We are looking among 12 crystals that contain cadmium for one with a maximum zone-centre phonon frequency without LO shift of 574.7 cm⁻¹, give or take 20.0 cm⁻¹. Candidates are calculated one by one with SevenNet-0 in SevenNet. The mean atomic mass of each candidate is already known and is listed below.

| candidate | mean atomic mass (u) |
|---|---|
| Be4CdS5 (I-4m2) | 31 |
| MgCdW2O8 (P2) | 53 |
| Cd2AsI (P3m1) | 107 |
| Ba3CdO4 (Amm2) | 74 |
| In2Cd3O6 (R3m) | 60 |
| LaYCdO4 (I4mm) | 58 |
| MgCd2CoO4 (P3m1) | 47 |
| Mg2Zn5CdO8 (R3m) | 38 |
| CdCo2Si (P4/mmm) | 65 |
| Cd5TeSe2S2 (I-4m2) | 91 |
| CdSnF4 (R-3m) | 51 |
| Zn3CdO4 (Cm) | 47 |

Within crystals that contain cadmium, the maximum zone-centre phonon frequency without LO shift is mostly lower when the mean atomic mass is higher, based on earlier results. We lean on that here. We start with CdCo2Si. Its maximum zone-centre phonon frequency without LO shift is 290.3 cm⁻¹. We fell short, so the next pick has a lower mean atomic mass. That is Mg2Zn5CdO8, with 38 u, giving 584.5 cm⁻¹. The search is done, since this crystal is the match. Total: two runs.